At which biaxial strain in the (0001) plane does the band gap of AlGa3O6 (R3) reach 3.18 eV, within 0.03 eV? Calculations with PBE in Quantum ESPRESSO answer this. Only -1, 0, +1 and +2 % are possible as settings for the runs.

At 0 %, the first value is 3.04 eV.

The result is too low, but a single run does not show the direction. The next run, at -1 %, gives 3.19 eV. This is within the tolerance. The search is complete.